This entry records a search for the biaxial strain in the (0001) plane that brings the minimum direct gap of Ba3Si6N4O9 (P3) to 4.728 eV, with a tolerance of 0.020 eV. Each run uses PBEsol in VASP 6.6.1. Runs can be carried out at -3, -1.5, 0, +1.5 and +3 %, and nowhere in between.

The initial calculation, at +1.5 %, returns 4.499 eV. This is too low, and a single run does not show which way to move, so a second run is made at 0 %. It gives 4.613 eV. On a linear estimate from the two latest runs, the target lies near −1.5 %. The nearest setting is −1.5 %, giving 4.698 eV. This moved towards the target but fell short. A run further on, at −3 %, gives 4.742 eV. As this is within the tolerance around the target, the search ends.